At which pressure does the density of In2CdSe4 (I-42m) come to 5.9 g/cm³, within a tolerance of 0.1 g/cm³? To answer this, a series of PBE calculations was run in GPAW. Calculations are available only at 0, 1.5, 3 and 4.5 GPa, so the answer can be given only in terms of these settings.

The search begins at 0 GPa, where the calculation yields 5.2 g/cm³. The value obtained so far is too low, and since pressure raises the density, the next run was placed at 3 GPa, which gave 5.7 g/cm³. Drawing a straight line through the two most recent runs places the target at roughly 4.2 GPa, so the next run is made at the nearest available setting, 4.5 GPa, and gives 5.9 g/cm³. This lies within the tolerance of the target, and the search therefore ends here.

The table below summarises these runs, each listed in its place in the sequence of the work.

\begin{tabular}{lr}
\hline
pressure (GPa) & density (g/cm³) \\
\hline
0 & 5.2 \\
3 & 5.7 \\
4.5 & 5.9 \\
\hline
\end{tabular}